At which share of Na replaced by Li does NaI (rock salt) have a refractive index of 2.01, within 0.01? The calculations below, done with PBEsol in VASP 6.6.1, answer this. Runs are possible only at 0, 25, 75 and 100 %.

Starting at 100 % gives 2.09.

With the first run at the limit of the range giving a value that was too high, every remaining setting lies on one side of it. Next in line was 25 %, which gave 1.91.

A straight line through the last two runs reaches the target at about 67 %. The nearest available setting is 75 %, which gives 2.01.

This meets the target of 2.01 within the tolerance, and the search stops after three runs.